# In search of the right strain along [001] under uniaxial stress: the volume per atom of Ni3PdSi4 (Pm)

Calculations with PET-OMat-S, performed in UPET, are used to locate the strain along [001] under uniaxial stress at which Ni3PdSi4 (Pm) has a volume per atom of 12.814 Å³, within 0.006 Å³. Within this study, a crystal can be computed at -2, -1, 0, +1 and +2 % only.

An initial run is made at 0 %, and it gives 12.867 Å³. It is well established that stretching a crystal usually gives it more volume. As the current result was too high, the setting −2 % was the sensible next choice, and it returned 12.812 Å³. This meets the target within the tolerance, and two runs were needed in all. Interpolation suggests that the precise value of 12.814 Å³ lies at around −1.93 %.